From a set of 15 chlorine-doped crystals, a crystal with a substitution energy of 2.052 eV, allowing a deviation of 0.200 eV, is to be found. Each candidate is calculated individually in the unnamed code at the PBEsol level.

Values of distance to the site's neighbours from earlier calculations are given for each candidate in the following table.

| candidate | crystal structure | defect | mean distance to neighbours (Å) |
|---|---|---|---|
| HfCu2Se3 | C2/m | Cl-doped, cell of 24 atoms | 2.81 |
| K2TiWO6 | Amm2 | Cl-doped, cell of 30 atoms | 2.53 |
| GeO2 | P4_2/mnm | Cl-doped, cell of 24 atoms | 2.28 |
| MnHO2 | P2_1/c | Cl-doped, cell of 32 atoms | 1.84 |
| TlAg2I3 | Cmcm | Cl-doped, cell of 24 atoms | 2.53 |
| InAgSe2 | R-3m | Cl-doped, cell of 52 atoms | 2.88 |
| CoSbS | P2_13 | Cl-doped, cell of 48 atoms | 2.44 |
| YScSiO5 | C2 | Cl-doped, cell of 32 atoms | 2.14 |
| GeNi2O4 | spinel | Cl-doped, cell of 56 atoms | 2.26 |
| La5Sn3O | I4/mcm | Cl-doped, cell of 36 atoms | 2.71 |
| Cd7HgTe2Se6 | Amm2 | Cl-doped, cell of 32 atoms | 2.81 |
| K3Ta2NbO9 | P4/mmm | Cl-doped, cell of 60 atoms | 2.40 |
| BiFeO3 | R3c | Cl-doped, cell of 30 atoms | 2.68 |
| CsOs2O6 | Fd-3m | Cl-doped, cell of 36 atoms | 2.42 |
| ZnAlNO | Pmc2_1 | Cl-doped, cell of 32 atoms | 2.32 |

Among chlorine-doped crystals, earlier results show that the substitution energy is mostly lower where the distance to the site's neighbours is larger. The candidates are chosen with this in mind.

1. As the first candidate, Cl-doped MnHO2 is calculated, and its substitution energy comes out as 3.067 eV.
2. A larger distance to the site's neighbours is sought in the next candidate because the last result lies above the target. This leads to Cl-doped YScSiO5, with 2.14 Å, which gives 5.607 eV.
3. Contrary to expectation, Cl-doped YScSiO5 gives a value further from the target. This indicates that the distance to the site's neighbours is not all that counts, and further candidates are considered. A larger distance to the site's neighbours is sought in the next candidate because the last result lies above the target. This leads to Cl-doped BiFeO3, with 2.68 Å, which gives 2.054 eV.

With this result inside the tolerance, the crystal is identified as the one sought, after three runs.